Using the unnamed code with PBE, we look for the strain along [010] under uniaxial stress at which the volume per atom of Si3Ge2 (C2/m) comes to 21.35 Å³, to within 0.01 Å³. Sampling is restricted to -3, -2, -1 and 0 %, with nothing in between.

The search begins at 0 %, with a result of 21.64 Å³.

So far the result is too high. Because stretching a crystal usually gives it more volume, the search turns to -2 %. The run there gives 21.44 Å³.

Drawing a straight line through the last two points puts the target near -2.9 %, so -3 % comes next and gives 21.35 Å³.

This falls within the tolerance, so the search for 21.35 Å³ ends with three runs.